Which of these 15 crystals that contain yttrium has a band gap of 4.05 eV, within 0.20 eV? I answered this with LDA calculations in FLEUR, one candidate after another. The crystal structures were relaxed beforehand with r2SCAN, not with the method used here.

Below are the candidates with their known mean atomic mass.

```
candidate   structure  mean atomic mass (u)
YSe          wurtzite                 83.94
CsKNaYCl6       F-43m                 49.66
YAlO3             R32                 32.78
La2YAl3O9       P-3m1                 39.44
YSc4N5           I4/m                 33.88
Y3Al3NiPd2        P-6                 68.80
Y2Se3            R-3c                 82.95
YAlPd           P-62m                 74.10
LiYRhSb         F-43m                 80.13
YAlO3            Imma                 32.78
YAlO3            R-3c                 32.78
Y5GaN6          P-6m2                 49.86
YB2            P6/mmm                 36.84
Y3AlP4          Pm-3m                 52.20
YRh         CsCl type                 95.91
```

Earlier results for crystals that contain yttrium show that those with a higher mean atomic mass mostly have a smaller band gap. I use this to guide the choice. My first calculation is for YSc4N5. The result is 0.00 eV. Too low, so I move to a lower mean atomic mass and pick YAlO3 (R32) (32.78 u). The result is 4.05 eV. The result is close enough to 4.05 eV, which makes this the crystal I was after.